# Crystals that contain tellurium: a search by bulk modulus

We look for a crystal with a bulk modulus of 104.0 GPa, allowing 3.0 GPa. There are 16 candidates, all crystals that contain tellurium. The calculations use PET-OMat-S in UPET, one candidate at a time.

Earlier calculations give the mean nearest-neighbour distance of each candidate. The table lists them.

| candidate | structure | mean nearest-neighbour distance (Å) |
|---|---|---|
| Zn3HgTe2SeS | Cm | 2.511 |
| PdPt2Te3 | Cmc2_1 | 2.737 |
| AlGaInTe3 | C2/m | 2.922 |
| Na2LiCuTe2 | P-6m2 | 2.857 |
| SnPbTe2 | P4/mmm | 3.249 |
| Mg4TeSe3 | P-43m | 2.636 |
| Cd6TeSeS4 | P3m1 | 2.602 |
| Zn5Te4S | R3m | 2.579 |
| AlTe | rock salt | 2.929 |
| RbBiTe2 | P6_3/mmc | 3.320 |
| Zn4Te2SeS | P1 | 2.492 |
| CdPb4Te4Se | R3m | 3.163 |
| Cu2HgGeTe2S2 | Fmm2 | 2.446 |
| FeNi2TeO6 | R3 | 1.998 |
| RbBiTe2 | R-3m | 3.320 |
| Cd4Te2SeS | Pm | 2.678 |

Earlier results for crystals that contain tellurium show that a larger mean nearest-neighbour distance mostly goes with a lower bulk modulus. We use this to choose.

The first candidate is Zn5Te4S. Its bulk modulus comes out as 44.6 GPa. This is too low, so we need a smaller mean nearest-neighbour distance. FeNi2TeO6 has 1.998 Å. Its result is 151.1 GPa. That is too high. So a crystal with a larger mean nearest-neighbour distance is next: Zn3HgTe2SeS, with 2.511 Å. It gives 45.4 GPa. The value is too low. A smaller mean nearest-neighbour distance should help, so we try Cu2HgGeTe2S2 (2.446 Å). It gives 51.6 GPa. Result: no crystal found. The runs so far and the search rule place the mean nearest-neighbour distance between 1.998 Å and 2.446 Å. No untried candidate lies in that range. The closest value came from FeNi2TeO6, with 151.1 GPa.